# Share of Ga replaced by Al as a means of setting the density of Ga2O3 (R-3c)

This study seeks the share of Ga replaced by Al that brings the density of Ga2O3 (R-3c) to 5.3 g/cm³, within 0.1 g/cm³, by means of MACE-MPA-0+D3(BJ) calculations with MACE. The set of settings at which runs were possible comprises 0, 25, 50, 75 and 100 % and no others.

The search starts at 100 % and returns 3.9 g/cm³.

A result that is too low at the outermost setting leaves only one direction open. The subsequent run therefore used 50 %, for which the value was 5.3 g/cm³. This falls within the tolerance, and the search is accordingly concluded.